Which of 10 crystals of space group C2/c reaches a lattice parameter c of 5.90 Å, within 0.05 Å? PBE+D3(BJ) calculations in GPAW 26.7.0 test one candidate at a time. The table gives the known mean atomic mass for every candidate.

| candidate | mean atomic mass (u) |
|---|---|
| Nb2O5 | 38 |
| PdBr2 | 89 |
| TiIrBr6 | 90 |
| PtSnSe4 | 105 |
| ZrCl4 | 47 |
| TaPtSe4 | 115 |
| SnCl4 | 52 |
| ZnWO4 | 52 |
| HfCl4 | 64 |
| BiAsN2F2 | 58 |

Since a higher mean atomic mass has mostly meant a larger lattice parameter c for crystals of space group C2/c in earlier results, the next candidate is picked by its mean atomic mass.

BiAsN2F2 comes first. Its lattice parameter c is 5.24 Å. Since the result falls short of the target, the next candidate is chosen with a higher mean atomic mass. This is PdBr2, with a mean atomic mass of 89 u, and its calculation yields 6.57 Å. From the last two results, a straight line points to a mean atomic mass near 73 u. HfCl4 is nearest among those left, with 64 u, and gives 6.22 Å. Outcome: none. By the search rule and the results so far, the mean atomic mass should lie between 58 u and 64 u. No remaining candidate has a mean atomic mass in that interval. The nearest value came from HfCl4 (6.22 Å).